The aim is to find the biaxial strain in the (0001) plane that brings the density of C (P6_3/mmc) to 2.314 g/cm³ within 0.006 g/cm³, using optB88-vdW calculations performed in SIESTA 5.4.2. The available runs are restricted to the settings -1, -0.5, 0, +0.5 and +1 %.

The first run, at 0 %, gives 2.288 g/cm³.

As the current value is too low and stretching a crystal usually lowers its density, the search moves to -0.5 %. The result there is 2.317 g/cm³. With this result the target of 2.314 g/cm³ is met within the tolerance, and the search ends.